Question: which of the 13 crystals of space group Fm-3m reaches an effective electron mass of 0.278 mₑ, within 0.020 mₑ? It is answered by calculating one candidate at a time with LDA in VASP. The crystal structures were relaxed beforehand with another method, r2SCAN.

For each candidate, earlier calculations provide the minimum direct gap:

```
candidate  minimum direct gap (eV)
Ca2SiGeO6                    2.120
Sr2HfSiO6                    4.160
Tl2SeBr6                     1.875
Ag2SeBr6                     0.662
Mg2TaAlO6                    1.559
Sr2HfGeO6                    4.518
Ca2TaAlO6                    3.492
ZrHfPb2O6                    2.313
CsTlCl3                      1.516
K2TaNbO6                     1.687
Ba2TaAsO6                    2.277
Ba2TaAlO6                    3.562
BaSrTi2O6                    1.702
```

Since earlier results for crystals of space group Fm-3m mostly pair a larger minimum direct gap with a larger effective electron mass, this trend directs the search. Candidate one, Ca2SiGeO6, has an effective electron mass of 0.313 mₑ. Too high. Next is Tl2SeBr6, chosen for its smaller minimum direct gap of 1.875 eV, and it gives 0.330 mₑ. Contrary to expectation, the value for Tl2SeBr6 lies further from the target. Clearly more than minimum direct gap matters, so the search goes on. Since the value is too high, the search moves to a smaller minimum direct gap. The choice is Mg2TaAlO6 (1.559 eV), which gives 0.309 mₑ. From the last two results, a linear estimate points to a minimum direct gap of about 1.093 eV. Of the remaining crystals, CsTlCl3, at 1.516 eV, is nearest. It gives 0.291 mₑ. This is the crystal that was looked for, so the search ends here.